We look for a crystal with an electron affinity of 5.562 eV, allowing 0.080 eV, among 9 single layers. One candidate at a time is calculated with PBEsol in GPAW.

Earlier calculations give the band gap for every candidate, as listed below.

```
candidate,band gap (eV)
HfSn3Se3S5,0.368
Hf3SnSe7S,0.157
ZnCdCl4,4.135
CaMg4ZnCl12,4.904
PbSb2Te4,0.722
Bi4Sb2Te4S5,0.524
GeAs,1.450
ZnBi2S4,1.124
P2Se3,1.736
```

For single layers, previous results suggest a simple guide: where the band gap is larger, the electron affinity is mostly smaller. The candidates are picked with this in mind.

For Bi4Sb2Te4S5, the first candidate, the calculated electron affinity is 4.891 eV. The result falls short, and the next choice is Hf3SnSe7S, whose band gap of 0.157 eV is smaller. It yields 5.568 eV. This crystal is the one that was looked for, so the search ends here.